The aim here is to find at which biaxial strain in the (110) plane the density of LiLu4AlSe8 (F-43m) comes to 6.257 g/cm³, within 0.020 g/cm³. I answer this with PET-MAD-S 1.6 calculations in UPET 0.3.1. Calculations can be carried out only at the following settings: -2.4, -1.2, 0, +1.2 and +2.4 %.

The first run, at 0 %, gave 6.314 g/cm³. The value obtained so far was too high. Since stretching a crystal usually lowers its density, I chose +2.4 % as the next setting, which gave 6.131 g/cm³.

A straight line through the last two runs reaches the target at about +0.7 %. The nearest available setting is +1.2 %, which gave 6.225 g/cm³. Neither 0 % nor +1.2 % brought the result within the tolerance, although these adjacent settings bracket the target of 6.257 g/cm³. The best of the two is +1.2 %, at 6.225 g/cm³. By linear interpolation, the target would be met at approximately +0.8 %.